Which biaxial strain in the (0001) plane brings the lattice thermal conductivity at 300 K of Si3Ge (P3m1) to 62.21 W/(m K), within 0.40 W/(m K), can be answered with PET-OMat-S calculations in UPET, and that is what was done here. We can run the calculation at -1.6, -0.8, 0, +0.8 and +1.6 % and at no other setting.

At 0 %, the first result is 64.66 W/(m K).

The result lies above the target, and a second run at +1.6 % is needed to see which way the value moves. It comes out at 59.38 W/(m K).

Following a linear estimate based on the last two runs, the target lies near +0.74 %. The nearest available choice, +0.8 %, gives 61.95 W/(m K).

That is within the tolerance of the target, so the search stops here.